# Matching a wanted transverse speed of sound within crystals of three elements: a computational search

We search 14 crystals of three elements for one with a transverse speed of sound of 2.413 km/s (to within 0.100 km/s), calculating candidates one by one with PBEsol in the unnamed code.

Earlier calculations give the volume per atom of each candidate, listed below.

\begin{tabular}{lr}
\hline
candidate & volume per atom (Å³) \\
\hline
YSc3N (Pm-3m) & 19.18 \\
PdRuGe (half-Heusler) & 15.61 \\
Ba2MgAs2 (Cmc2\_1) & 31.55 \\
Pb7Te2S5 (C2/m) & 27.77 \\
NiRuSi2 (Pmn2\_1) & 12.62 \\
TaMoN2 (P6\_3/mmc) & 10.23 \\
CoCuSn4 (P4/mmm) & 20.25 \\
Y2Mn2O7 (Fd-3m) & 10.86 \\
Ba2Ag2O3 (C2/m) & 22.05 \\
AuSnSb (Pmn2\_1) & 25.29 \\
TiAl5Ru6 (Cmmm) & 13.34 \\
CoNiRu2 (Pmmm) & 11.87 \\
YSc4N5 (I4/mmm) & 11.84 \\
TaGaO4 (C2/m) & 12.46 \\
\hline
\end{tabular}

Among crystals of three elements, a larger volume per atom has mostly gone with a lower transverse speed of sound in earlier results. We use this to pick candidates.

The first candidate is YSc4N5, with a transverse speed of sound of 5.673 km/s. The result is above the target. Next is Pb7Te2S5, with a larger volume per atom of 27.77 Å³, giving 1.922 km/s. A linear estimate from the last two points suggests a volume per atom near 25.68 Å³. Of those left, AuSnSb, at 25.29 Å³, comes closest and yields 1.590 km/s. Against expectation, AuSnSb moved the result away from the target. The volume per atom is clearly only part of the picture, and we continue. Since the value falls short, we try CoCuSn4, whose volume per atom is smaller at 20.25 Å³. It gives 2.072 km/s. A straight line through the last two results puts the target at a volume per atom of about 16.68 Å³. The closest remaining candidate is PdRuGe (15.61 Å³), which gives 2.336 km/s. With this result the crystal meets the target of 2.413 km/s, and we stop after five runs.